**Biaxial strain in the (010) plane needed for a chosen density in TiO2 (Pnma)**

We look for the biaxial strain in the (010) plane at which TiO2 (Pnma) has a density of 2.537 g/cm³, within 0.005 g/cm³. The runs use PBE in VASP. We can only run the calculations at -1, 0, +1 and +2 %.

The first run, at 0 %, gives 2.593 g/cm³. The value so far is too high. Since stretching a crystal usually lowers its density, the next setting is +2 %. It gives 2.534 g/cm³. This lies within the tolerance of the target. The search took two runs. Exactly 2.537 g/cm³ would need about +1.90 %, by interpolation between runs.